### Searching among crystals that contain gold for a given longitudinal speed of sound

We look for a longitudinal speed of sound of 2.78 km/s, within 0.05 km/s, among 13 crystals that contain gold. The candidates are calculated one after the other with PET-OMAD-S, run in UPET. For every candidate, the volume per atom is already known from earlier calculations. Here they are.

```
candidate,structure,volume per atom (Å³)
CdAu,Pmma,18.2
Nb6AuPt,Pm-3,17.1
In3Au2Sn,R-3m,23.6
InAg2Au,P3m1,18.1
AlGaAu,half-Heusler,18.3
AgAuI2,P3m1,33.0
Hf2Au,I4/mmm,19.8
AuSb2,Pa-3,24.8
AuPt,WC type,16.0
Ga2Au,antifluorite,18.7
CuAu5Sn6,R-3,21.8
AuPd4,R-3m,15.0
KAuTe,P6_3/mmc,30.8
```

Among crystals that contain gold, a larger volume per atom has mostly gone with a lower longitudinal speed of sound in earlier results. This helps us decide which candidate to try. Our first calculation is for CuAu5Sn6. The longitudinal speed of sound is 3.25 km/s. Too high. To bring the value down, we move to a larger volume per atom. The next candidate is AuSb2 with 24.8 Å³, and it gives 3.40 km/s. The result for AuSb2 moved away from the target, against the rule of thumb. So the volume per atom is not all that matters. The search goes on. We are above the target, so the next crystal should have a larger volume per atom. KAuTe fits, with 30.8 Å³, and gives 2.78 km/s. That is close enough to 2.78 km/s, and the search ends with this crystal.